Crystals that contain hafnium: search for a crystal with the required effective electron mass

Which of 9 crystals that contain hafnium has an effective electron mass of 0.53 mₑ, within 0.02 mₑ? Candidates were calculated one at a time using PBE in CP2K 2026.2. The geometries used were taken from prior relaxations with r2SCAN.

The table below records the band gap of each candidate, as obtained in earlier calculations.

| candidate | band gap (eV) |
|---|---|
| Hf2SnPbO6 (Amm2) | 2.3 |
| Sr2HfPbO6 (Fm-3m) | 2.7 |
| Mg2HfGeO6 (R3) | 4.1 |
| Zr3HfO8 (Amm2) | 4.2 |
| Zr3HfSe8 (Amm2) | 0.4 |
| BaHf2SnO6 (P4/mmm) | 2.8 |
| Zr3HfS8 (Amm2) | 0.9 |
| Ba3SrHf2O8 (Amm2) | 3.7 |
| Hf4Ti2SiGeO16 (P-4m2) | 3.8 |

For crystals that contain hafnium, earlier results indicated that the effective electron mass was mostly larger where the band gap was larger. The search made use of this.

The search started with Sr2HfPbO6, which gave 0.33 mₑ. Since the value fell short of the target, Ba3SrHf2O8 was chosen for its larger band gap of 3.7 eV. The result was 0.53 mₑ. The result met the target of 0.53 mₑ within the tolerance, so this was the crystal being sought.